Finding a target density of states near the Fermi level among crystals of space group P-3m1

Which of 14 crystals of space group P-3m1 has a density of states near the Fermi level of 0.36 states/eV per atom, within 0.02 states/eV per atom? The density of states near the Fermi level is calculated with PBEsol in ABINIT, one candidate at a time.

Earlier calculations give the volume per atom of each candidate. The table lists these values.

| candidate | volume per atom (Å³) |
|---|---|
| Ta2VC3 | 10.3 |
| NbRuN2 | 10.3 |
| TiNbAlC | 14.0 |
| Be2PbP2 | 16.7 |
| CaAl2Si2 | 20.6 |
| TaNbN2 | 10.4 |
| Cd3TeSe2 | 23.8 |
| ZnPb2Te3 | 29.5 |
| Ti2TaC2N | 10.1 |
| ZrTi2WN4 | 10.3 |
| Ta2CrC3 | 10.2 |
| PdPtTe2 | 21.5 |
| CaAl2Ge2 | 21.1 |
| Sc3Si2Cl | 19.8 |

In earlier results for crystals of space group P-3m1, the volume per atom and the density of states near the Fermi level mostly move in opposite directions. A larger volume per atom thus points to a lower density of states near the Fermi level. This guides the choice.

First comes TiNbAlC. Its result is 0.30 states/eV per atom.

Too low. The next candidate should have a smaller volume per atom. TaNbN2, at 10.4 Å³, gives 0.19 states/eV per atom.

The calculation for TaNbN2 moved away from the target. So the rule based on the volume per atom does not always hold. The search proceeds. Since the result is too low, Ti2TaC2N comes next. Its volume per atom of 10.1 Å³ is smaller. The calculation gives 0.35 states/eV per atom.

The crystal matches the target within the tolerance. The search ends.